We are given 12 films that contain indium and need one with a band gap of 1.463 eV, to within 0.070 eV. Candidates are calculated one by one using PBE in GPAW.

Earlier calculations give the following values of mean nearest-neighbour distance for the candidates.

```
candidate          crystal structure                     film  mean nearest-neighbour distance (Å)
InP(10-10)                  wurtzite                   10.9 Å                                 2.53
Ga2InBiAs2(11-20)               P3m1                    4.3 Å                                 2.55
In2S3(0001)                     R-3c                    8.9 Å                                 2.60
In2AsN(100)                   Pmn2_1                    3.9 Å                                 2.20
In2AsP(11-20)                    R3m                    4.3 Å                                 2.55
Li2LuIn(110)                 Heusler                    4.8 Å                                 2.97
ZnIn2Se4(101)                  I-42m                   15.7 Å                                 2.51
YInP2(11-20)                    R-3m                    6.0 Å                                 2.75
AlIn2AsP2(11-20)                P3m1                    8.3 Å                                 2.47
InAs(11-20)                 wurtzite                    6.5 Å                                 2.66
NaYInAg(110)                    P4mm                    7.7 Å                                 3.11
In2Ag3(0001)                       –  12 Å, In at the surface                                 2.92
```

Earlier results for films that contain indium show that those with a larger mean nearest-neighbour distance mostly have a smaller band gap. This guides the choice of the next candidate.

1. Starting with Li2LuIn(110), the calculation gives a band gap of 0.000 eV.
2. Too low, then. Next is AlIn2AsP2(11-20), whose mean nearest-neighbour distance of 2.47 Å is smaller, and it yields 1.399 eV.

Since this crystal meets the target, the search is complete after two runs.